Finding a wanted band gap among crystals that contain tin

Using v2-sregTM in VASP, I calculate the band gap of one candidate at a time until one of 10 crystals that contain tin reaches 3.377 eV, within 0.100 eV. For the structures themselves I relied on a prior relaxation with HSE06.

I do not need to calculate the mean atomic mass. It is known for all candidates and listed here.

\begin{tabular}{lr}
\hline
candidate & mean atomic mass (u) \\
\hline
Ba2ZrSnO6 (Fm-3m) & 58.06 \\
MgAg2SnTe4 (I-4) & 108.64 \\
SnO2 (rutile) & 50.24 \\
MgAg2SnTe4 (Aem2) & 108.64 \\
ZrSiGeSnO8 (I-4m2) & 36.55 \\
Zr2TiSnO8 (C222) & 39.75 \\
CaSn2O5 (C2/c) & 44.69 \\
MgAg2SnTe4 (I-42m) & 108.64 \\
MgAg2SnTe4 (Ama2) & 108.64 \\
SiGeSn2O8 (I-4m2) & 38.84 \\
\hline
\end{tabular}

For crystals that contain tin, earlier results suggest that the band gap is mostly smaller where the mean atomic mass is higher. I let this guide the search.

I start with CaSn2O5, whose band gap comes out as 1.907 eV. That is too low, so I turn to a crystal with a lower mean atomic mass: SiGeSn2O8, whose mean atomic mass is 38.84 u. It gives 2.251 eV. Since the value is too low, I choose a crystal with a lower mean atomic mass, namely ZrSiGeSnO8 at 36.55 u. Its result is 3.368 eV. This candidate is the one I wanted, found after three runs.